### Searching crystals that contain gallium for a target minimum direct gap

Which of 9 crystals that contain gallium has a minimum direct gap of 2.4 eV, within 0.1 eV? Each candidate is calculated in turn. The calculations use rSCAN in VASP. The crystal structures were relaxed beforehand with PBE. For all candidates, the mean atomic mass is known in advance. The values follow.

```
candidate     structure  mean atomic mass (u)
AlGa4Sb5          I-4m2                  91.5
AlGa4As5          I-4m2                  68.0
GaIn3As2P2           Cm                  78.2
Al2Ga3Sb3As2        R3m                  77.8
AlGa4N5           I-4m2                  37.6
AlGa2InS6            Cm                  47.4
AlGa4P5           I-4m2                  46.1
GaSbN2             P3m1                  54.9
YGa2InN4           Pmm2                  49.9
```

Earlier results for crystals that contain gallium show a trend. Those with a higher mean atomic mass mostly have a smaller minimum direct gap. This guides the choice. The rule applies only to crystals that contain gallium. The search starts with GaSbN2. The result is 0.8 eV. This lies below the target. The search moves to a lower mean atomic mass. The candidate is AlGa4N5 (37.6 u), and it gives 2.4 eV. That is the crystal looked for. No further candidates are needed.